# Crystals that contain manganese screened for a wanted longitudinal speed of sound

This section identifies which of 10 crystals that contain manganese has a longitudinal speed of sound of 5.341 km/s, within 0.100 km/s. We calculated candidates one by one with PET-OMat-S in UPET 0.3.1. The table gives the mean atomic mass, known beforehand for all candidates.

```
candidate	structure	mean atomic mass (u)
La3MnBr3	Pm-3m	101.63
MnFe2Ni5Pd4	P4mm	73.81
NbMnP2	P-3m1	52.45
MnFeCo2Ni2Pt2	P4mm	92.02
LaMnBiO	P4/nmm	104.71
Mn6FeCu	Pm-3	56.13
Mn6GaGe	P4/mmm	59.00
MnCuPd2	Pmmm	82.83
MnPtSiGe	P2_1	87.68
VMnO4	Cmmm	28.31
```

The choice of candidates followed a trend from earlier results for crystals that contain manganese. In these, the longitudinal speed of sound mostly falls as the mean atomic mass rises. The first calculation, for La3MnBr3, gives 3.575 km/s. The value is too low. The next candidate, MnFe2Ni5Pd4, has a lower mean atomic mass of 73.81 u and gives 4.898 km/s. A straight line through the last two results puts the target at a mean atomic mass of about 64.49 u. Of the remaining candidates, Mn6GaGe comes nearest (59.00 u). It gives 5.270 km/s. Its value matches 5.341 km/s within the tolerance, so this crystal is the one we looked for.